# Search among crystals that contain calcium for a target volume per atom

The aim was to find which of 10 crystals that contain calcium had a volume per atom of 26.893 Å³, within 0.700 Å³. The volume per atom was calculated with PET-OMat-S in UPET for one candidate at a time. Values of the mean atomic mass, already known for every candidate, are given in the table below.

```
candidate	mean atomic mass (u)
Ba2CaReS6 (I4/m)	69.3
CaFeSi2O6 (C2/c)	24.8
Ca2NbFeO6 (Amm2)	32.5
CaAs2O6 (P-31m)	31.8
Ca2Pb3Sb3 (P-4m2)	133.4
CaY2Te3Se (Pm)	97.1
CaScGa8 (C2/m)	64.3
Ca6SbPN2 (P4/mmm)	42.1
Ca2NbBiO6 (P4/mmm)	47.8
CaZnCr4S8 (F-43m)	40.7
```

Among crystals that contain calcium, a higher mean atomic mass had been found mostly to go with a larger volume per atom in earlier results. The search made use of this trend. For Ca2NbFeO6, the first candidate, the calculated volume per atom was 12.821 Å³. Being too low, the result led to the choice of CaY2Te3Se, a crystal with a higher mean atomic mass of 97.1 u, which yielded 33.073 Å³. By a linear estimate from the two latest results, the target corresponds to a mean atomic mass of about 77.4 u. The closest remaining candidate, Ba2CaReS6 at 69.3 u, yielded 25.269 Å³. The search ended without a match. The results so far, together with the rule that guided the search, placed the mean atomic mass of the wanted crystal between 69.3 u and 97.1 u, but none of the untried candidates had a mean atomic mass in that range. The closest result was that of Ba2CaReS6, at 25.269 Å³.